We looked for a crystal with a longitudinal speed of sound of 3.8 km/s, within 0.2 km/s, among 15 crystals of three elements. Each candidate was calculated in turn with HSEsol in the unnamed code. For each candidate, the mean nearest-neighbour distance was available from previous calculations, as the table shows.

```json
[
  {"candidate": "YInO3 (R3c)", "mean nearest-neighbour distance (Å)": 2.134},
  {"candidate": "HfZn3Ga3 (R-3m)", "mean nearest-neighbour distance (Å)": 2.743},
  {"candidate": "SrNiBr6 (R-3m)", "mean nearest-neighbour distance (Å)": 2.451},
  {"candidate": "ZrNbC2 (P-3m1)", "mean nearest-neighbour distance (Å)": 2.261},
  {"candidate": "CdPb3Se4 (Pm-3m)", "mean nearest-neighbour distance (Å)": 2.995},
  {"candidate": "SrNiF6 (R-3m)", "mean nearest-neighbour distance (Å)": 1.860},
  {"candidate": "MgScCu2 (Heusler)", "mean nearest-neighbour distance (Å)": 2.746},
  {"candidate": "InNiSn (half-Heusler)", "mean nearest-neighbour distance (Å)": 2.637},
  {"candidate": "Cd3PbSe4 (Pm-3m)", "mean nearest-neighbour distance (Å)": 2.872},
  {"candidate": "CrMoP2 (P-3m1)", "mean nearest-neighbour distance (Å)": 2.326},
  {"candidate": "Y3CdN (Pm-3m)", "mean nearest-neighbour distance (Å)": 2.589},
  {"candidate": "InAuSn (half-Heusler)", "mean nearest-neighbour distance (Å)": 2.844},
  {"candidate": "WSiGe (I4mm)", "mean nearest-neighbour distance (Å)": 2.600},
  {"candidate": "Y3ZnN (Pm-3m)", "mean nearest-neighbour distance (Å)": 2.561},
  {"candidate": "CuPd2Sn (P4/mmm)", "mean nearest-neighbour distance (Å)": 2.744}
]
```

Earlier results for crystals of three elements had shown that those with a larger mean nearest-neighbour distance mostly had a lower longitudinal speed of sound, and this guided the choice. For CrMoP2, the first candidate, the longitudinal speed of sound was 8.4 km/s. The result exceeded the target, and a candidate with a larger mean nearest-neighbour distance was chosen, CdPb3Se4 at 2.995 Å. This gave 3.5 km/s. A linear estimate from the last two results placed the target near a mean nearest-neighbour distance of 2.954 Å. The closest remaining candidate was Cd3PbSe4, with 2.872 Å, which gave 3.8 km/s. This met the target: Cd3PbSe4 gave 3.8 km/s, and no further candidates were needed.